Calculations with PBEsol in VASP were used to find the pressure that brings the density of Ti4Co7Si3Ge3 (R3m) to 7.252 g/cm³ within 0.010 g/cm³. Within this data set, the setting takes the values 0, 2, 4 and 8 GPa only.

The first run, at 0 GPa, gives 7.177 g/cm³.

It is known that pressure raises the density. As the value so far is too low, the next run used 4 GPa and yielded 7.316 g/cm³.

Drawing a straight line through the last two points places the target at about 2.2 GPa. The run at 2 GPa, the nearest available setting, gives 7.248 g/cm³.

This meets the target within the tolerance, so the search terminates.